Our candidates are 10 crystals that contain sulfur. The goal is a band gap of 2.156 eV, within 0.100 eV. Each calculation uses optB88-vdW in SIESTA 5.4.2 and covers one crystal. We did not relax the structures with the same method. That step was done with r2SCAN.

For each candidate we already know the mean atomic mass. The table lists it.

| candidate | structure | mean atomic mass (u) |
|---|---|---|
| Mg3Pb5SeS7 | R3m | 88.3 |
| Ga2TeSeS | Cc | 75.6 |
| AlGaIn2S5O | Cm | 50.3 |
| Mg3CdSeS3 | Amm2 | 45.1 |
| ZnAlGaS4 | I-4 | 41.5 |
| Hg3TeSeS | Imm2 | 140.1 |
| Zn3TeSeS | Imm2 | 72.5 |
| HfSnS4 | Imma | 70.9 |
| CdHg3SeS3 | Amm2 | 111.2 |
| ZnS | wurtzite | 48.7 |

We can lean on earlier results for crystals that contain sulfur. In those, crystals with a higher mean atomic mass mostly had a smaller band gap. The choice follows this trend. First candidate: HfSnS4. Its band gap is 0.281 eV. That is too low. So next we pick a crystal with a lower mean atomic mass: ZnAlGaS4, at 41.5 u. It gives 3.077 eV. The linear estimate from the last two results is a mean atomic mass of about 51.2 u. AlGaIn2S5O, at 50.3 u, is the nearest one left. Its result is 0.487 eV. A linear estimate through the last two points gives a mean atomic mass of about 44.6 u. Among the remaining crystals, Mg3CdSeS3 is nearest (45.1 u). We get 2.130 eV. The search is over after four runs: this crystal is the one we were looking for.